Which of 12 crystals that contain hafnium has a formation energy of −1.8859 eV/atom, within 0.0600 eV/atom? We calculate the formation energy with r2SCAN+SOC in the unnamed code, one candidate at a time. For each candidate, the volume per atom is already known from earlier calculations. The values are collected in the following table.

```
candidate,structure,volume per atom (Å³)
HfTi3N4,Pmmm,10.099
HfTa2NbN4,Pmm2,11.040
HfMoSi,Fmmm,16.100
Hf2TiCN2,I4/mmm,11.250
ZrHf2TaN4,P3m1,11.412
ZrHfTaN3,P3m1,11.397
Hf3InN4,Pm-3m,11.994
HfTi2N3,P2/m,10.272
Hf3C2N,P-3m1,12.198
HfZnCu2Se4,I-4,22.930
HfTaMo4,Cmmm,16.736
ZrHf2CN2,P3m1,12.087
```

We can use what earlier results tell us about crystals that contain hafnium. In these, the ones with a larger volume per atom mostly also have a higher formation energy, and this steers the search.

We begin with Hf3InN4, which gives −1.2555 eV/atom.

That is too high, so next we take a crystal with a smaller volume per atom: HfTi3N4, whose volume per atom is 10.099 Å³. It gives −1.9138 eV/atom.

That makes this crystal the one we wanted, and the search is done.